Calculations with PBEsol in VASP 6.6.1 were used to find the pressure at which the mean nearest-neighbour distance of Ti (bcc) is 2.6454 Å, within 0.0060 Å. Only 0, 5, 10 and 20 GPa can be run, and nothing in between.

At 0 GPa the result is 2.7743 Å. The value so far is too high. Since pressure usually brings the atoms closer together, the next setting to try is 10 GPa, which gives 2.7031 Å.

From a linear estimate the target lies at about 18.1 GPa, so next is 20 GPa, the closest available. It gives 2.6459 Å. The target was 2.6454 Å, and this result is within the tolerance, which ends the search.